This search targets a minimum direct gap of 1.04 eV (within 0.10 eV) among 13 crystals that contain aluminium. I calculate candidates one by one with WC in GPAW. The geometries come from an earlier relaxation with r2SCAN, not from the method used for the properties.

I use the known mean atomic mass of the candidates, given below, to guide the search.

| candidate | mean atomic mass (u) |
|---|---|
| AlIn2As3 (Pm) | 80.2 |
| Al2SiGeO7 (Cm) | 24.2 |
| Al2Se3 (R3) | 58.2 |
| Sc3AlInN5 (Cm) | 34.7 |
| Sc5AlN6 (R32) | 28.0 |
| MgHfAl2O6 (P-3m1) | 35.3 |
| Al5Ga3As4P4 (Cm) | 48.0 |
| Li5AlO4 (Pmmn) | 12.6 |
| Al3InN4 (Cm) | 31.5 |
| GaAlN2 (P-4m2) | 31.2 |
| AlInSe3 (Cm) | 75.7 |
| AlGa2As2P (P3m1) | 57.9 |
| Y3AlInN5 (Cm) | 47.9 |

In earlier results for crystals that contain aluminium, candidates with a higher mean atomic mass mostly showed a smaller minimum direct gap. I choose the next candidate accordingly.

A first calculation for AlIn2As3 yields 0.17 eV.

Too low. A crystal with a lower mean atomic mass comes next, namely AlInSe3 at 75.7 u, which gives 0.93 eV.

The value lies below the target, so I select Al2Se3, with a lower mean atomic mass of 58.2 u. I find 1.03 eV.

This crystal matches the target of 1.04 eV within the tolerance, so it is the one I was looking for. The search took three runs.